The aim was to find, among 15 crystals that contain germanium, a crystal whose density equals 4.466 g/cm³ to within 0.200 g/cm³. Each candidate was calculated in turn using PET-OMat-S in UPET. The candidates and their known mean atomic masses are listed in the table below.

\begin{tabular}{lr}
\hline
candidate & mean atomic mass (u) \\
\hline
Mg4Si2GeSnN8 (P1) & 28.55 \\
ScCrGe2 (Cmcm) & 60.55 \\
Co2Ni2SiGe (Pm) & 55.99 \\
La2NiGeO6 (P4/mmm) & 50.51 \\
Ge5C (Imm2) & 62.53 \\
Ba2GeO4 (I4/mmm) & 58.76 \\
GeC (Pmma) & 42.32 \\
CoPd4PtSiGe2 (Pm) & 94.78 \\
Zn2FeRu3Ge2 (I4mm) & 79.38 \\
ZrTi2GeO8 (Cm) & 32.30 \\
Si13Ge (R3m) & 31.27 \\
Co3SiGe (P-6m2) & 55.50 \\
Ti8Si7Ge (Pmmm) & 40.76 \\
CeMn2Ge2 (I4/mmm) & 79.05 \\
HfGeN2 (C2/m) & 69.78 \\
\hline
\end{tabular}

The selection relied on a trend seen in earlier results for crystals that contain germanium, in which a higher mean atomic mass usually accompanies a higher density.

The initial candidate was Ba2GeO4, whose density came out at 6.294 g/cm³. To lower the value, a candidate with a lower mean atomic mass was selected. GeC, with 42.32 u, gave 5.641 g/cm³. Since the value was too high, ZrTi2GeO8 was calculated next, its mean atomic mass of 32.30 u being lower. The result was 4.364 g/cm³. The target is met by ZrTi2GeO8, with a value of 4.364 g/cm³, after three runs.